Among 10 crystals of three elements, we look for one with a maximum zone-centre phonon frequency without LO shift of 251.01 cm⁻¹ within 10.00 cm⁻¹, calculating candidates one at a time with PBE in VASP 6.6.1. Earlier calculations give the following values of bulk modulus for the candidates.

| candidate | bulk modulus (GPa) |
|---|---|
| ZrHfO4 (I-4m2) | 178.9 |
| Mg5ZnSe6 (Cmmm) | 62.4 |
| Ta4C3N (Pm-3m) | 327.7 |
| NaAgO (P4/mmm) | 51.6 |
| MgZnO2 (P4/mmm) | 159.3 |
| Al3AsP2 (Pmn2_1) | 77.3 |
| CdZnS2 (P-4m2) | 61.3 |
| SrTiO3 (cubic perovskite) | 169.4 |
| Al2GaSb3 (P3m1) | 48.0 |
| KSbS2 (R-3m) | 40.0 |

Earlier results for crystals of three elements show that those with a higher bulk modulus mostly have a higher maximum zone-centre phonon frequency without LO shift, which guides the choice.

For the first candidate, NaAgO, the maximum zone-centre phonon frequency without LO shift is 570.30 cm⁻¹. The value exceeds the target, so KSbS2, with a lower bulk modulus of 40.0 GPa, comes next and gives 246.81 cm⁻¹. This result is within tolerance of the target, so this is the crystal sought.